Screening films with (100) faces by net spin moment per atom

Question: which of these 10 films with (100) faces reaches a net spin moment per atom of 1.138 μB, within 0.040 μB? We answer it with PBEsol in FLEUR MaX-R8.1, one candidate per run. The structures used here come from an earlier relaxation with PBE, which is another method.

Earlier calculations give the density of states near the Fermi level of each candidate. The table lists them.

| candidate | crystal structure | film | DOS within 0.2 eV of the Fermi level (states/eV per atom) |
|---|---|---|---|
| Ni3PdPt(100) | – | 8 Å, Pd at the surface | 1.668 |
| Fe2Ni2Pt(100) | – | 7 Å, Pt at the surface | 1.113 |
| Ni3Pd2(100) | C2/m | 11.2 Å | 1.710 |
| Fe2Ni3(100) | – | 7 Å, Ni at the surface | 1.135 |
| Ni3AuPt(100) | – | 8 Å, Au at the surface | 1.612 |
| MnFeNi2(100) | I-4m2 | 7.1 Å | 1.047 |
| FePt2Mo(100) | – | 9 Å, Fe at the surface | 1.032 |
| Ta3V2W5(100) | – | 8 Å, V at the surface | 1.196 |
| Ni3Pt2(100) | – | 8 Å, Pt at the surface | 1.700 |
| Co2NiIr(100) | – | 10 Å, Co at the surface | 1.304 |

Which candidate comes next? For films with (100) faces, earlier results help. A higher density of states near the Fermi level there mostly means a smaller net spin moment per atom.

First we calculate MnFeNi2(100). Its net spin moment per atom is 1.966 μB. Too high. We move to a higher density of states near the Fermi level and choose Ni3AuPt(100), whose density of states near the Fermi level is 1.612 states/eV per atom. The result is 0.508 μB. A straight line through the last two results puts the target at a density of states near the Fermi level of about 1.368 states/eV per atom. Of the crystals left, Co2NiIr(100) comes nearest, with 1.304 states/eV per atom. It gives 1.123 μB. This is the crystal we were looking for.